# Screening crystals that contain sulfur by effective hole mass

The task is to find which of 12 crystals that contain sulfur has an effective hole mass of 0.16 mₑ, to within 0.04 mₑ. We work through the candidates one by one. The calculations use r2SCAN in VASP. The structures used here come from an earlier relaxation with PBE. Earlier calculations give the minimum direct gap for each candidate. They are listed in the table below.

| candidate | minimum direct gap (eV) |
|---|---|
| Cs2LaLuS4 (C2/m) | 2.703 |
| Zn4PbS5 (I-4m2) | 2.001 |
| Sn2TeS (Pm) | 0.749 |
| Al2CS (R3m) | 2.179 |
| Cd3Hg2SeS4 (R3m) | 0.352 |
| K2LaLuS4 (C2/m) | 2.938 |
| TiBi2S6 (Fdd2) | 1.357 |
| Na4SnS4 (P-42_1c) | 2.562 |
| AgSbS2 (C2/c) | 1.726 |
| Na2LaLuS4 (C2/m) | 2.940 |
| Pb6S5O (C2/m) | 0.648 |
| Rb2LaLuS4 (C2/m) | 2.901 |

Among crystals that contain sulfur, a larger minimum direct gap mostly goes with a larger effective hole mass. This is known from earlier results. It guided my choice. The search begins with K2LaLuS4. Its effective hole mass is 0.70 mₑ. The value is too high, so the next crystal needs a smaller minimum direct gap. We try TiBi2S6 (1.357 eV) and get 0.77 mₑ. TiBi2S6 did not behave as expected. Its result is further from the target. This shows that minimum direct gap is not the only factor. We keep searching. Since the result is too high, we look for a smaller minimum direct gap. Pb6S5O has 0.648 eV. Its result is 0.17 mₑ. It meets the target within the tolerance. The search needed three runs to find this crystal.